Selection from crystals of space group Cm that contain nitrogen by bulk modulus

Calculations with PET-MAD-S 1.6 in UPET were used to find, among 14 crystals of space group Cm that contain nitrogen, one whose bulk modulus is 137 GPa, within 5 GPa. One candidate was calculated at a time.

Listed below is the volume per atom of each candidate, taken from earlier calculations.

```
candidate	volume per atom (Å³)
ZrHf5C3N3	12.158
AlGaIn4N6	13.864
Ta5NbN6	11.476
Al3Ga2InN6	11.521
HfNbN2	11.268
Zr4HfC2N3	12.422
Y3Sc2AlN6	12.624
YGaIn4N6	15.227
HfTi5CN5	10.060
ScAl4GaN6	11.192
TiNbCN	10.492
YSc2AlN4	11.434
NbMoN2	10.439
TaVCN	10.092
```

Among crystals of space group Cm that contain nitrogen, earlier results indicate that the bulk modulus is mostly lower where the volume per atom is larger. This served as a guide in the search. The search was started with ZrHf5C3N3, which gave 215 GPa. The result exceeded the target, and AlGaIn4N6, whose volume per atom was 13.864 Å³, was chosen for its larger volume per atom. It gave 156 GPa. To bring the result down, YGaIn4N6 was taken next, as its volume per atom of 15.227 Å³ is larger. It gave 137 GPa. This agrees with the target of 137 GPa within the tolerance, and the search was concluded with this crystal. In total, three runs were made.